### Search for the strain along [010] under uniaxial stress that gives Si3Ge3SnC (Amm2) the wanted volume per atom

Calculations with PET-OMat-S (UPET) were used to establish which strain along [010] under uniaxial stress brings the volume per atom of Si3Ge3SnC (Amm2) to 19.15 Å³, with a tolerance of 0.01 Å³. Only the settings -2, -1, 0, +1 and +2 % were accessible in the calculations.

At 0 %, the initial value is 19.26 Å³. Given that stretching a crystal usually gives it more volume, and that the value so far is too high, the next setting is -1 %. It gives 19.21 Å³. From a straight line through the two most recent results, the target should be met at roughly -2.2 %. At -2 %, the nearest available setting, the result is 19.15 Å³. With this value inside the tolerance, the search is complete.

Below, the complete set of runs described in this section is given in the sequence in which they were made.

| strain (%) | volume per atom (Å³) |
|---|---|
| 0 | 19.26 |
| -1 | 19.21 |
| -2 | 19.15 |